The target is a minimum direct gap of 1.11 eV for CsRbSiI5Br (Imm2), to within 0.01 eV. The setting varied is biaxial strain in the (001) plane, and each run uses HSE06@PBE in GPAW 26.7.0. Relaxed structures served as input, obtained beforehand with r2SCAN. The data cover the settings 0, +0.8, +1.6 and +2.4 % and no others.

The search begins at 0 %, with a result of 1.05 eV.
Too low a value at the very first setting, which lies at one end of the range, leaves settings on one side only. Of these, +1.6 % is tried next and gives 1.18 eV.
A straight line through the last two runs reaches the target at about +0.74 %. The nearest available setting is +0.8 %, which gives 1.12 eV.
After three runs, the setting +0.8 % meets the target of 1.11 eV with a result of 1.12 eV.